**Adjusting pressure to reach a set isotopically pure lattice thermal conductivity at 300 K for AlF3 (R-3c)**

Calculations with PBEsol in GPAW serve to determine the pressure at which AlF3 (R-3c) reaches an isotopically pure lattice thermal conductivity at 300 K of 21.46 W/(m K), within 0.60 W/(m K). Calculations can be carried out only at the following settings: 0, 2.5, 5 and 10 GPa.

Starting at 0 GPa, the result is 16.50 W/(m K). With the first run at the end of the available range and its result too low, all remaining candidates lie on one side. 2.5 GPa is tried next and gives 19.96 W/(m K). Since the last step was too small, the next run goes further, to 5 GPa, and gives 22.90 W/(m K). The search ends without a match. Settings 2.5 GPa and 5 GPa are neighbours, and their results bracket the target of 21.46 W/(m K), yet both fall outside the tolerance. Of the two, 5 GPa comes closest at 22.90 W/(m K). Linear interpolation places the target at about 3.8 GPa.

For reference, the complete set of runs is collected here in the order they were made.

```
pressure (GPa)	lattice thermal conductivity at 300 K, single isotopes (W/(m K))
0	16.50
2.5	19.96
5	22.90
```